# Which of the single layers reaches the wanted electron affinity

This section follows a search through 9 single layers for an electron affinity of 5.1 eV, with a tolerance of 0.1 eV, where each candidate was calculated in turn with rSCAN in VASP 6.6.1. The calculations start from structures that had already been relaxed with PBEsol.

Previous calculations supply the band gap for all candidates, listed in the table that follows.

| candidate | band gap (eV) |
|---|---|
| Hf3Se2S4 | 1.14 |
| WMo2Se2S4 | 1.85 |
| NbReMo2S8 | 1.25 |
| GaS | 3.01 |
| ZnSnI4Br2 | 1.47 |
| ZnSnI6 | 1.17 |
| PtSnS4 | 1.48 |
| PtS2 | 2.05 |
| NbReW2S8 | 1.18 |

Earlier results for single layers show that those with a larger band gap mostly have a smaller electron affinity, and this guided the choice of candidates.

For ZnSnI6, the first candidate, the calculated electron affinity is 5.3 eV. To bring the value down, the search moves to a larger band gap and takes ZnSnI4Br2 (1.47 eV), which gives 5.2 eV. This is the crystal the search was looking for, so no further candidates were examined.